The question is which of 17 crystals of space group Pm-3n has a density of 6.2 g/cm³, within 0.4 g/cm³. The density is calculated with PBEsol in the unnamed plane-wave code, one candidate at a time.

The candidates and their known mean atomic masses are as follows.

| candidate | mean atomic mass (u) |
|---|---|
| Si | 28.1 |
| Be | 9.0 |
| I | 126.9 |
| Mn | 54.9 |
| Nb3Al | 76.4 |
| Ca | 40.1 |
| Cl | 35.5 |
| InP | 72.9 |
| C | 12.0 |
| Nb3Au | 118.9 |
| Cr | 52.0 |
| Nb | 92.9 |
| Sb | 121.8 |
| Bi | 209.0 |
| V | 50.9 |
| Mo | 96.0 |
| Hf | 178.5 |

The choice of candidates rests on earlier results for crystals of space group Pm-3n: those with a higher mean atomic mass mostly have a higher density.

1. For Mo, the first candidate, the result is 10.2 g/cm³.
2. Above the target. Cl has a lower mean atomic mass, 35.5 u, and gives 3.1 g/cm³.
3. The last two results give a linear estimate of about 61.9 u for the mean atomic mass. Among the remaining candidates, Mn is nearest at 54.9 u. It gives 8.8 g/cm³.
4. A straight line through the last two results puts the target at a mean atomic mass of about 46.1 u. Of those left, V comes nearest (50.9 u), and it gives 6.4 g/cm³.

This is the crystal in question. The search is finished after four runs.